Goal: find which of 10 crystals that contain copper has a formation energy of -0.9895 eV/atom, within 0.0400 eV/atom. We calculate the formation energy one candidate at a time with WC in SIESTA. The mean atomic mass of each candidate is already known:

```json
[
  {"candidate": "CuAgPtSn", "structure": "F-43m", "mean atomic mass (u)": 121.3},
  {"candidate": "AlCu2Ru", "structure": "F-43m", "mean atomic mass (u)": 63.8},
  {"candidate": "Al4CuMo", "structure": "I4/mmm", "mean atomic mass (u)": 44.6},
  {"candidate": "GaCuS2", "structure": "Amm2", "mean atomic mass (u)": 49.3},
  {"candidate": "CuAgAuSn", "structure": "F-43m", "mean atomic mass (u)": 121.8},
  {"candidate": "Mg2CuAg3", "structure": "R-3m", "mean atomic mass (u)": 72.6},
  {"candidate": "CaCuS2", "structure": "P4/mmm", "mean atomic mass (u)": 41.9},
  {"candidate": "Cu4SiCO6", "structure": "C2", "mean atomic mass (u)": 32.5},
  {"candidate": "TiCu3", "structure": "Fm-3m", "mean atomic mass (u)": 59.6},
  {"candidate": "InCuAgAu", "structure": "P4/mmm", "mean atomic mass (u)": 120.8}
]
```

Earlier results for crystals that contain copper show that those with a higher mean atomic mass mostly have a higher formation energy, which helps pick the next candidate. Mg2CuAg3 goes first and gives -0.0983 eV/atom. The last result is above the target, so the search moves to a lower mean atomic mass. Cu4SiCO6, with 32.5 u, gives -0.9751 eV/atom. So this crystal is the one the search was after. Done after two runs.